The task is to pick from 12 films that contain silicon the one whose ionisation energy is 6.760 eV, to within 0.100 eV. Each candidate in turn is calculated with PBEsol, using GPAW. From earlier calculations, the candidates have these band gaps:

| candidate | crystal structure | film | band gap (eV) |
|---|---|---|---|
| Si4Br(111) | – | 13 Å, H-capped, Br at the surface | 0.7 |
| Si3GeC2(100) | C2 | 14.9 Å | 0.2 |
| Mg6SiGe2(001) | Immm | 20.2 Å | 0.2 |
| SiSn(010) | Amm2 | 8.4 Å, H-capped | 1.1 |
| NaSi2(001) | P4_132 | 6.4 Å | 0.2 |
| ZnSiO3(100) | C2/m | 11.8 Å | 1.5 |
| Si4SbN3O2(110) | – | 9 Å, Sb at the surface | 0.7 |
| Si3GeF(010) | – | 13 Å, H-capped, F at the surface | 0.4 |
| SiSnC2(11-20) | R3m | 6.6 Å | 0.4 |
| Al4SiO8(001) | C2/m | 22.1 Å | 2.6 |
| Si2GeSnC2(11-20) | P3m1 | 7.0 Å | 0.0 |
| SiGeO4(010) | Pc | 15.3 Å | 1.7 |

For films that contain silicon, earlier results show that a larger band gap mostly goes with a higher ionisation energy. This guides the choice.

Si2GeSnC2(11-20) is tried first. Its ionisation energy is 4.431 eV.

The result falls short of the target, so a larger band gap is needed. SiGeO4(010) has 1.7 eV and gives 6.769 eV.

That matches the target of 6.760 eV. The search ends here.